We search 8 phosphorus-doped crystals for a gap between filled and empty levels of 0.309 eV, within 0.020 eV, and calculate the gap between filled and empty levels for one candidate at a time with r2SCAN+D3(BJ) in the unnamed code. The table below lists the change in volume per atom for each candidate, taken from earlier calculations.

```
candidate	crystal structure	defect	change in volume (%)
Al2In2Sb3As	Pm	P-doped, cell of 32 atoms	-0.646
YSiTe3	P-31m	P-doped, cell of 30 atoms	-2.752
ZrPdSn	half-Heusler	P-doped, cell of 24 atoms	-1.778
MgAl2O4	Cmcm	P-doped, cell of 70 atoms	2.979
KNaSe	half-Heusler	P-doped, cell of 24 atoms	0.293
ZrSeS	C2/m	P-doped, cell of 36 atoms	-0.954
SnSeS	P2/m	P-doped, cell of 24 atoms	-1.659
SbAs3Te6	P2_1/m	P-doped, cell of 40 atoms	-0.215
```

The choice follows a trend from earlier results. In phosphorus-doped crystals, the gap between filled and empty levels is mostly larger when the change in volume per atom is larger. Our first calculation treats P-doped YSiTe3 and gives a gap between filled and empty levels of 0.000 eV. To raise the result, we look for a crystal with a larger change in volume per atom. P-doped SnSeS, at -1.659 %, gives 0.298 eV. This matches 0.309 eV within the tolerance, so the search ends here after two runs.